### Solution: the biaxial strain in the (11-20) plane needed for a given density of MgZn2CdO4 (R3m)

The task is to find the biaxial strain in the (11-20) plane at which MgZn2CdO4 (R3m) has a density of 5.441 g/cm³, to within 0.008 g/cm³. The density is calculated with LDA in SIESTA 5.4.2. Calculations can only be carried out at the following settings: 0, +1, +2 and +3 %.

A first run is made at +1 %, and it gives 5.493 g/cm³. It is known that stretching a crystal usually lowers its density. Since the value so far is too high, this points the search toward +3 %, and that setting gives 5.384 g/cm³. A straight line through the last two runs reaches the target at about +2.0 %. The nearest available setting is +2 %, which gives 5.440 g/cm³. Since this value lies within the tolerance, no further run is needed.